An estimated Vickers hardness of 6.0 GPa, within 0.1 GPa, is sought among 12 crystals that contain aluminium, calculating the candidates one by one with LDA in GPAW 26.7.0.

The following table gives, for each candidate, the mean nearest-neighbour distance obtained in earlier calculations.

```
candidate    structure  mean nearest-neighbour distance (Å)
Al3SbAs2         I-4m2                               2.4869
AlInAs2            R3m                               2.4771
AlGaIn2Sb4        Pmm2                               2.6724
Al3AsP2           Imm2                               2.3664
Al3SbP2           P3m1                               2.3965
Al4AsP3           Pmm2                               2.3641
Al2SbAs           P3m1                               2.4980
AlGaAsP     I2_12_12_1                               2.3760
Al3AsP2           P3m1                               2.3670
AlGa2AsP2        I-4m2                               2.3722
Al2InAs2P        I-4m2                               2.4368
AlIn2AsP2        I-4m2                               2.4618
```

Since earlier results for crystals that contain aluminium mostly pair a larger mean nearest-neighbour distance with a lower estimated Vickers hardness, the search is steered accordingly.

The search starts with Al3AsP2 (P3m1), which gives 6.8 GPa. Since the result lies above the target, the next candidate should have a larger mean nearest-neighbour distance. The choice is AlIn2AsP2 (2.4618 Å), giving 5.3 GPa. A linear estimate from the last two results places the target near a mean nearest-neighbour distance of 2.4176 Å. The closest remaining candidate is Al2InAs2P (2.4368 Å), which gives 5.7 GPa. Drawn through the last two results, a straight line meets the target at a mean nearest-neighbour distance of about 2.4180 Å. Nearest among those left is Al3SbP2, at 2.3965 Å. It yields 6.0 GPa. This crystal matches the target, and the search ends here.